PBEsol calculations in VASP locate the pressure that gives PrO2 (fluorite) a volume per atom of 12.571 Å³, within 0.040 Å³. The available runs cover 0, 4, 8 and 12 GPa and no settings in between.

The first run, at 0 GPa, gives 12.808 Å³.

The current result is too high, and pressure lowers the volume per atom. The search therefore tries 8 GPa next and obtains 12.313 Å³.

The straight line through the two latest runs hits the target at about 3.8 GPa. We take 4 GPa, the nearest setting, and obtain 12.548 Å³.

This lies within the tolerance around the target of 12.571 Å³, so the search stops after three runs.